PBEsol+U calculations in VASP are run on 11 crystals of space group I-4, one at a time, until one shows a band gap of 4.841 eV within 0.060 eV. The calculations start from structures that had already been relaxed with PBEsol.

The mean atomic mass of each candidate is already known:

| candidate | mean atomic mass (u) |
|---|---|
| MgZnCd2Te4 | 103.11 |
| MgZnCd2Se4 | 78.80 |
| SrCaTiPbO6 | 47.88 |
| Zn5Te4Se | 91.63 |
| NaAuRe2O8 | 60.03 |
| ZnIn2Se4 | 87.27 |
| Ga2HgS4 | 66.90 |
| InCuSn2P4 | 67.46 |
| CuAuRe2O8 | 63.41 |
| V2AsPO8 | 27.98 |
| B2AsPO8 | 21.29 |

Among crystals of space group I-4, a higher mean atomic mass has mostly gone with a smaller band gap in earlier results, and the search uses this. The first calculation, for SrCaTiPbO6, gives a band gap of 1.874 eV. The value is too low. Moving to a lower mean atomic mass, we take B2AsPO8, whose mean atomic mass is 21.29 u, and obtain 4.809 eV. The result meets the target, so this crystal ends the search.